This part looks for a crystal among 9 crystals of space group Cm whose longitudinal speed of sound is 7.187 km/s, with a tolerance of 0.100 km/s. Candidates are calculated one after the other with PET-MAD-S 1.6, using UPET 0.3.1.

For each candidate, the mean nearest-neighbour distance has been calculated before, and the values are given in the table below.

| candidate | mean nearest-neighbour distance (Å) |
|---|---|
| AlGa4P4N | 2.190 |
| TaNb5Bi6 | 2.871 |
| Al2Ga2P3N | 2.116 |
| Si7Ge2Sn3C2 | 2.177 |
| Zr4Si7Ge | 2.581 |
| Hf2Ti2SeS7 | 2.455 |
| Mg2ZnCd2Hg3Te8 | 2.765 |
| Y2ScInN4 | 2.318 |
| Li4La4Si5Ge | 2.715 |

For crystals of space group Cm, previous calculations suggest that a larger mean nearest-neighbour distance usually goes together with a smaller value of the longitudinal speed of sound. The search made use of this trend.

1. Mg2ZnCd2Hg3Te8 is calculated first, with a result of 3.094 km/s.
2. Since the result is below the target, a crystal with a smaller mean nearest-neighbour distance is chosen next. This is Al2Ga2P3N, whose mean nearest-neighbour distance is 2.116 Å, and it gives 7.149 km/s.

This result is close enough to the target of 7.187 km/s, so the search ends with this crystal after two runs.